### Dependence of the density of states near the Fermi level of CoTe2 (single layer) on biaxial strain in its plane

The biaxial strain in its plane at which the density of states near the Fermi level of CoTe2 (single layer) reaches 0.79 states/eV per atom, within 0.01 states/eV per atom, is determined from AM05 calculations performed with SIESTA. The search was confined to the discrete settings -1, 0, +1 and +2 %.

An initial run at 0 % yields 0.73 states/eV per atom. Being too low, this value is followed by a second run at +1 %, which is needed to determine the direction of change and gives 0.79 states/eV per atom. With this value, the target of 0.79 states/eV per atom is reached within the tolerance after two runs, and the search was stopped.